## Finding the biaxial strain in the (001) plane at which SiGe3 (P2_1/m) reaches the wanted mean nearest-neighbour distance

The task is to find the biaxial strain in the (001) plane giving SiGe3 (P2_1/m) a mean nearest-neighbour distance of 2.3929 Å, to within 0.0020 Å. Runs are done with LDA in CP2K. Runs are possible only at -2, -1, 0, +1 and +2 %.

Starting at 0 % gives 2.3818 Å. The value so far is too low. Since stretching a crystal usually moves its atoms apart, the next run used +2 %, which gave 2.3989 Å. A straight line through the last two runs reaches the target at about +1.3 %. The nearest available setting, +1 %, gives 2.3917 Å. This is within tolerance of the target, so the search ends.